Al3Co (Cu3Au type): finding the strain along [111] under uniaxial stress that gives the wanted density

We want the strain along [111] under uniaxial stress that brings the density of Al3Co (Cu3Au type) to 4.374 g/cm³, give or take 0.007 g/cm³. Calculations with r2SCAN, run in VASP, are used to find it. Runs can only be done at -3, -1.5, 0, +1.5 and +3 %. Nothing in between is available.

A first calculation at -1.5 % comes out at 4.411 g/cm³. Current result too high. Physically, stretching a crystal usually lowers its density. That points towards +1.5 %, which returns 4.346 g/cm³.

The last two runs, joined by a straight line, point to roughly +0.2 %. Running at 0 %, the nearest available, gives 4.379 g/cm³. Inside the tolerance, so no further runs are needed. Three runs in all.